The question considered here is the biaxial strain in the (0001) plane at which BiFeO3 (R3c) attains a band gap of 3.21 eV, with a tolerance of 0.01 eV. Calculations with HSE06, carried out in VASP 6.6.1, are used to answer it. All calculations used structures that had previously been relaxed with r2SCAN. Calculations are available only at 0, +0.75, +1.5 and +2.25 %.

A first calculation at +1.5 % yields 3.25 eV. Since the result exceeds the target and the direction of the dependence is not yet known, a further run follows at 0 %. The result there is 3.33 eV. A straight line through the two most recent results suggests the target near +2.25 %. The closest available setting is at +2.25 %, and there the value is 3.21 eV. This is within the tolerance of the target, and the search ends here.